The question for WSi2 (I4/mmm) is at which pressure its change in volume per atom reaches −2.573 %, within 0.100 %. We answer it with PBE calculations in VASP. We cannot choose the setting freely, because runs are possible only at 2, 4, 6 and 8 GPa.

At 4 GPa, the starting point, the result is −1.751 %. The result is too high, but from one point we cannot yet see the direction. A second run at 6 GPa gives −2.568 %. This is within the tolerance of the target, so the search ends here.